Here 11 crystals that contain tungsten are screened for a Young's modulus of 49.83 GPa, with a tolerance of 2.00 GPa, by calculating one candidate after the other with rVV10 in the unnamed code.

Earlier calculations already give the formation energy for every candidate, as listed here:

<table>
<tr><th>candidate</th><th>formation energy (eV/atom)</th></tr>
<tr><td>CrW2MoO12 (Cm)</td><td>-2.07</td></tr>
<tr><td>W4Te7Se (P3m1)</td><td>-0.02</td></tr>
<tr><td>ZrWTe2S2 (P-6m2)</td><td>-0.61</td></tr>
<tr><td>WMoTeS3 (P2_1/m)</td><td>-0.70</td></tr>
<tr><td>VW3Se2S6 (P3m1)</td><td>-0.82</td></tr>
<tr><td>W2Te3Se (P3m1)</td><td>-0.07</td></tr>
<tr><td>WMoS4 (P-6m2)</td><td>-0.93</td></tr>
<tr><td>WMo3Se8 (P-6m2)</td><td>-0.56</td></tr>
<tr><td>WSe3 (Cmcm)</td><td>0.07</td></tr>
<tr><td>TaWTe4 (P-3m1)</td><td>-0.10</td></tr>
<tr><td>ZnWO4 (C2/c)</td><td>-2.07</td></tr>
</table>

Among crystals that contain tungsten, earlier results indicate that a higher formation energy usually goes with a lower Young's modulus. That trend is used to guide the search.

First up is ZnWO4, with a result of 94.91 GPa. The result is too high, so a crystal whose formation energy is higher comes next. That is WMo3Se8 (-0.56 eV/atom), which gives 78.31 GPa. Being too high, this calls for a candidate with a formation energy that is higher. W4Te7Se, at -0.02 eV/atom, gives 71.59 GPa. That is too high, so the next candidate should have a formation energy that is higher: WSe3, with 0.07 eV/atom. It gives 50.28 GPa. That matches the target of 49.83 GPa, and the search ends after four runs.